# Search for a specified minimum direct gap in crystals of two elements

Using optB88-vdW in VASP, we calculate the minimum direct gap of 11 crystals of two elements one by one until a value of 1.2 eV, within 0.2 eV, is found. The geometries entering these calculations had been relaxed with PBEsol.

The mean atomic mass of each candidate is already known and is listed below.

```
candidate	mean atomic mass (u)
Sn3N4 (P6_3/m)	58.9
Si3N4 (P6_3/m)	20.0
HfO2 (P2_1/c)	70.2
Si5Ge (C2/m)	35.5
SiO2 (P6_222)	20.0
CdSe (wurtzite)	95.7
SiC (P3m1)	20.0
Si5Ge7 (Cm)	54.1
SnO2 (Pbcn)	50.2
Al2O3 (C2/m)	20.4
SiO2 (C2/c)	20.0
```

The choice of candidates follows a trend from earlier results for crystals of two elements: a higher mean atomic mass mostly comes with a smaller minimum direct gap. For SiC, the first candidate, the minimum direct gap comes out as 3.3 eV. The value is too high. We therefore turn to SnO2, whose mean atomic mass is higher at 50.2 u, and obtain 1.3 eV. This matches the target of 1.2 eV, so the search ends with this crystal.